## Search for a target basal-plane lattice thermal conductivity at 300 K among crystals that contain lithium

The question is which of 15 crystals that contain lithium has a basal-plane lattice thermal conductivity at 300 K of 32.43 W/(m K), within 1.00 W/(m K). The basal-plane lattice thermal conductivity at 300 K is calculated with PBEsol in Quantum ESPRESSO 7.5, one candidate at a time. The candidates and their Debye temperature, as known from earlier calculations, are set out below.

| candidate | structure | elastic Debye temperature (K) |
|---|---|---|
| LiBO2 | I-42d | 1073.3 |
| Li2ZrN2 | P-3m1 | 790.3 |
| LiAlO2 | R-3m | 922.1 |
| CaLi2SiO4 | I-42m | 661.7 |
| LiGaO2 | I4_1/amd | 676.1 |
| LiBeAs | P4/nmm | 439.1 |
| LiO | P6_3/mmc | 777.7 |
| Li6NCl3 | P-3m1 | 517.1 |
| Li3P | P6_3/mmc | 655.5 |
| LiBeP | P4/nmm | 665.4 |
| Li4SeS | P4/mmm | 461.7 |
| LiGeBSe4 | I-4 | 235.7 |
| LiScS2 | R-3m | 482.9 |
| CaLi2GeO4 | I-42m | 538.6 |
| LiNbO2 | P6_3/mmc | 675.5 |

In earlier results for crystals that contain lithium, the Debye temperature and the basal-plane lattice thermal conductivity at 300 K mostly rise together, and this relation guided which candidate came next.

A calculation for LiAlO2, the first candidate, yields 29.46 W/(m K).

The result lies below the target, and the search moves to a higher Debye temperature. For LiBO2 (1073.3 K) the calculation yields 32.23 W/(m K).

Its result meets the target of 32.43 W/(m K) within the tolerance, which identifies it as the crystal sought.